We searched 10 crystals of space group Pm that contain arsenic for one with a bulk modulus of 54.0 GPa, within 3.0 GPa, computing the bulk modulus of each candidate in turn with PET-MAD-S 1.6 in UPET. For each candidate the formation energy is already known from earlier calculations:

```
candidate	formation energy (eV/atom)
Al6SbAs2P3	-0.58
Al2GaIn2Sb3As2	-0.31
Ga4Sb2AsP	-0.32
Sc2TaVAl2As2	-0.46
Ga6Sb3AsP2	-0.30
Ga10SbAs2P7	-0.45
AlGa5As3P2N	-0.39
Al7Ga2InSb6As4	-0.35
TaNbAsP	-0.89
B5Sb3As8	0.22
```

For crystals of space group Pm that contain arsenic, earlier results show a lower bulk modulus mostly where the formation energy is higher, so this trend guides the search. The search began with Ga4Sb2AsP, with a result of 58.2 GPa. Since the result is too high, we chose Al2GaIn2Sb3As2, whose formation energy is higher at −0.31 eV/atom, and obtained 52.5 GPa. This lies within the tolerance around the target of 54.0 GPa, so this crystal is the one sought, found after two runs.